In search of the right pressure: the density of Re3B (Cmcm)

Calculations with PBE, performed in VASP, are used to locate the pressure at which Re3B (Cmcm) has a density of 19.433 g/cm³, within 0.030 g/cm³. Calculations are available only at the following settings: 0, 4, 8 and 12 GPa.

The first run, at 0 GPa, gives 18.863 g/cm³. It is well established that pressure raises the density. As the current result was too low, the setting 8 GPa was the sensible next choice, and it returned 19.253 g/cm³. The two latest results, joined by a straight line, suggest about 11.7 GPa. At 12 GPa, the closest available value, the calculation gives 19.438 g/cm³. This meets the target within the tolerance, and three runs were needed in all.